Of 12 crystals that contain tungsten, which reaches a Debye temperature of 344.9 K, within 9.0 K? Calculations with PBEsol in VASP answer this, one candidate at a time.

The following table gives the known mean atomic mass of each candidate.

\begin{tabular}{lr}
\hline
candidate & mean atomic mass (u) \\
\hline
TaW2 (I4/mmm) & 182.88 \\
Ba2CaWO6 (Fm-3m) & 59.46 \\
W3GeO8 (Immm) & 62.68 \\
HfWC (P3m1) & 124.78 \\
VWCN (P3m1) & 65.20 \\
W3SiC4 (P-43m) & 78.46 \\
Al3Ru3W2 (P-6m2) & 93.98 \\
WSiC2 (R3m) & 58.99 \\
RuWO4 (P-42\_1m) & 58.15 \\
MgZnW2O8 (P2) & 48.78 \\
W3Mo (Fm-3m) & 161.87 \\
W2MoSi6 (C222) & 70.24 \\
\hline
\end{tabular}

The choice is guided by earlier results for crystals that contain tungsten: a higher mean atomic mass usually comes with a lower Debye temperature.

WSiC2 is calculated first and gives 540.3 K. The value lies above the target, so HfWC is chosen for its higher mean atomic mass, 124.78 u. It yields 384.5 K. This is too high, so the next candidate has a higher mean atomic mass: W3Mo, with 161.87 u. It gives 392.8 K. Contrary to the rule of thumb, the result for W3Mo moved away from the target, which shows that mean atomic mass is not all that counts. Because the result is too high, we choose TaW2, whose mean atomic mass of 182.88 u is higher. Its result is 345.7 K. The result is within the tolerance. This crystal is the one sought, found after four runs.